We want to find the biaxial strain in the (001) plane at which ZnCd2S3 (I-4m2) has an in-plane stress of 2.00 GPa, within 0.40 GPa. The runs are done with Stillinger-Weber, using LAMMPS 22 Jul 2025. It is worth stating the constraint explicitly: the only settings available for runs are -3, -1.5, +1.5 and +3 %.

At -3 %, the starting point, the result is -3.97 GPa. The value so far is too low. Since more stretching needs more tensile stress, the next setting should lie on the side this indicates, and so we take -1.5 %, which gives -1.96 GPa. Treating the last two runs as lying on a straight line, the target falls at about +1.5 %. At +1.5 %, the nearest available setting, we find 1.79 GPa. This is within the tolerance, and the search is complete after three runs.